In this example, the question is at which pressure the volume per atom of RbNbF3 (cubic perovskite) reaches 15.0 Å³, within 0.1 Å³. To answer it, we run calculations with PET-MAD-S 1.6 in UPET. You cannot pick any value you like here. Runs are possible at 0, 4, 8, 12 and 16 GPa, and at no other settings.

At 0 GPa, the first run comes out at 16.0 Å³. So far the value is too high. Since pressure lowers the volume per atom, the next setting should lie on the side this points to, so we try 8 GPa. It gives 14.6 Å³. Next, we draw a straight line through the last two points. It meets the target near 5.7 GPa, so we run at 4 GPa, the closest setting, and get 15.2 Å³. Here no available setting hits the target. Between 4 GPa and 8 GPa, two neighbours, the results fall on either side of 15.0 Å³, and both miss the tolerance. The nearest result comes from 4 GPa: 15.2 Å³. A straight-line estimate puts the target at about 5.3 GPa.

All of the runs discussed so far are collected in the following table, from first to last.

```
pressure (GPa),volume per atom (Å³)
0,16.0
8,14.6
4,15.2
```